The aim is to find the biaxial strain in the (001) plane at which AlNi (CsCl type) has a strain normal to the plane of 0.960 %, within 0.200 %. The runs use PBEsol in Quantum ESPRESSO. Runs can be made at -1.5, -0.75, +0.75 and +1.5 % only.

At +1.5 %, the first result is -1.565 %. So far the value was too low. The search moved to +0.75 % because a crystal that is stretched in a plane usually gets thinner across it. This run gave -0.850 %. By a linear estimate, the target lies at about -1.15 %. The run is made at -1.5 %, the nearest possible setting. It yields 1.981 %. A straight line through the last two runs reaches the target at about -0.69 %. The nearest available setting is -0.75 %. It gives 0.888 %. The result lies within the tolerance. No further runs were needed.

The following table summarizes the runs. Their order is the order in which they were made.

| strain (%) | normal strain (%) |
|---|---|
| 1.5 | -1.565 |
| 0.75 | -0.850 |
| -1.5 | 1.981 |
| -0.75 | 0.888 |